# Biaxial strain in the (001) plane required for a target volume per atom of Cd2TeSe (P-4m2)

The biaxial strain in the (001) plane is sought at which Cd2TeSe (P-4m2) has a volume per atom of 31.300 Å³ within 0.020 Å³. Each run is a PBEsol calculation in VASP 6.6.1. The accessible settings are limited to 0, +1, +2 and +3 %.

Starting at 0 % gives 31.145 Å³. Because stretching a crystal usually gives it more volume, a value that is too low calls for a move to +2 %. That setting gives 31.460 Å³. The last two runs, joined by a straight line, reach the target at about +1.0 %. The run at +1 %, the nearest setting, yields 31.310 Å³. This meets the target within the tolerance, and no further runs are needed.

The runs are given below in the sequence in which they were performed.

```
strain (%),volume per atom (Å³)
0,31.145
2,31.460
1,31.310
```